This search looks for a crystal among 9 crystals of four elements whose effective electron mass comes to 0.118 mₑ, to within 0.020 mₑ. Each is calculated in turn with r2SCAN in VASP. Structures were relaxed beforehand with PBE.

Band gap of the candidates, from earlier calculations:

| candidate | structure | band gap (eV) |
|---|---|---|
| Zr2HfTiO8 | P-4m2 | 2.6 |
| NbSb2AsO10 | Amm2 | 1.7 |
| Zn4TeSeS2 | P1 | 1.3 |
| K2TaSbO6 | Fm-3m | 2.7 |
| AlGaSbAs | Pm | 0.4 |
| KLi2AgF4 | I-4 | 3.1 |
| Ba3Ti2SnO9 | P4/mmm | 2.1 |
| Zn2Cd6Se5S3 | Cm | 1.2 |
| Ba2ZrHfO6 | P4/mmm | 3.8 |

Earlier results on crystals of four elements show a trend: where band gap is larger, effective electron mass is mostly larger. Candidates are chosen with this in mind.

Starting point Zr2HfTiO8, result 1.409 mₑ. Result too high. Next candidate AlGaSbAs, band gap 0.4 eV, smaller than before. Result 0.049 mₑ. Result too low. Next candidate Zn2Cd6Se5S3, band gap 1.2 eV, larger than before. Result 0.120 mₑ. This crystal is the one the search was looking for.